## Finding the biaxial strain in the (001) plane that gives ZrW2 (cubic Laves) a target density

Runs with PBE in Quantum ESPRESSO 7.5 are used to find the biaxial strain in the (001) plane at which the density of ZrW2 (cubic Laves) equals 13.91 g/cm³ within 0.02 g/cm³. Calculations are available only at the following settings: -3.6, -2.4, -1.2 and 0 %.

We start at 0 % and obtain 13.59 g/cm³. The value so far is too low. Since stretching a crystal usually lowers its density, the next run moves to −2.4 %, which gives 13.91 g/cm³. The search is complete, since the result now meets the target of 13.91 g/cm³ within the tolerance. It used two runs.